For TaSiAs (P4/nmm), the biaxial strain in the (001) plane is sought at which the density comes to 9.98 g/cm³, within 0.01 g/cm³. Each run is a calculation with PET-OMAD-S in UPET 0.3.1. The set of settings at which calculations were possible is limited to -0.5, 0, +0.5 and +1 %.

The first calculation, at 0 %, gives 9.92 g/cm³.
The value obtained so far is too low. Since stretching a crystal usually lowers its density, the next run uses -0.5 %, which gives 9.99 g/cm³.
This value meets the target of 9.98 g/cm³ within the tolerance, so no further runs are required.